**Matching a target effective electron mass among crystals that contain zinc**

Among 10 crystals that contain zinc, one with an effective electron mass of 0.33 mₑ, within 0.01 mₑ, was sought. Candidates were calculated one after another with SCAN, using VASP 6.6.1. The crystal structures had been relaxed with PBEsol before these calculations.

Below, each candidate is listed with its band gap, taken from earlier calculations.

```
candidate,structure,band gap (eV)
ScZnAlO4,R3m,3.75
Zn3Se2S,Imm2,2.04
Zn3N2O8,P2_1/c,3.55
Mg3Zn2O5,R-3m,3.03
ZnIn2Se4,Aem2,1.32
Zn3Cd2SeS4,R3m,1.26
ZnCr2O4,spinel,2.22
ZnGa2S4,I-4,2.92
MgZn4Te2Se3,R3m,1.20
Zn2Al3GaO8,Cm,2.85
```

In earlier results for crystals that contain zinc, those with a larger band gap tended to have a larger effective electron mass. Candidates were chosen with this in mind. For the first candidate, Zn3Se2S, the result was 0.15 mₑ. Since the value fell short of the target, the next candidate was Zn2Al3GaO8, with a larger band gap of 2.85 eV. Its result was 0.33 mₑ. With this result the crystal sought was found, and no further candidates were calculated.